## Finding the biaxial strain in the (0001) plane that gives Si4SnC5 (P3m1) a chosen band gap

At which biaxial strain in the (0001) plane does the band gap of Si4SnC5 (P3m1) come to 2.03 eV, within 0.01 eV? Calculations with PBE0@PBE in GPAW 26.7.0 give the answer. Before these calculations, all structures had been relaxed with PBEsol. Keep in mind that runs exist for -0.8, 0, +0.8 and +1.6 % only.

At 0 %, the first run gives 2.12 eV.
Too high. Since one point says nothing about the direction, we make a second run at -0.8 %, which gives 2.03 eV.
The result lies within the tolerance, and no further runs are needed.